Goal: among 16 crystals of space group R3, find one with a formation energy of -1.818 eV/atom within 0.090 eV/atom. Each candidate is calculated in turn with PBEsol using GPAW.

Listed below is the mean nearest-neighbour distance for each candidate, taken from earlier calculations.

```
candidate,mean nearest-neighbour distance (Å)
Zn5CdO6,1.9845
MgZnSi2O6,1.8236
Ge3Sn3N8,1.9020
Al4NiPt3,2.5105
MnFeRuBiO6,1.9694
ZnCdSiGeO6,1.8792
LaFeBi2O6,2.1423
Os4Si3Ge,2.3944
ZnCdSi2O6,1.8464
Co8Si7Ge,2.3072
Mg6TeSeS4,2.4812
Nb3V3GaGe,2.5044
Ti3Nb3SnSb,2.6683
YScAl2O6,1.9745
ScCrFeCoO6,1.9440
Al4NiCu3,2.4500
```

The choice is guided by earlier results for crystals of space group R3: where the mean nearest-neighbour distance is larger, the formation energy is mostly higher too.

1. First up: MgZnSi2O6, with a formation energy of -2.507 eV/atom.
2. That is too low, so a crystal with a larger mean nearest-neighbour distance is next: Zn5CdO6, whose mean nearest-neighbour distance is 1.9845 Å. It gives -1.375 eV/atom.
3. From the last two results, a straight line points to a mean nearest-neighbour distance near 1.9215 Å. Running Ge3Sn3N8, at 1.9020 Å, gives 0.112 eV/atom.
4. The result for Ge3Sn3N8 moved away from the target, against the rule of thumb, so mean nearest-neighbour distance is not all that counts. The search goes on. With the value too high, ZnCdSi2O6 is tried next for its smaller mean nearest-neighbour distance of 1.8464 Å. Result: -2.121 eV/atom.
5. Linear estimate: a mean nearest-neighbour distance near 1.8539 Å. The closest remaining candidate is ZnCdSiGeO6 at 1.8792 Å, which yields -1.846 eV/atom.

This crystal is the one sought, matching -1.818 eV/atom. The search ends after five runs.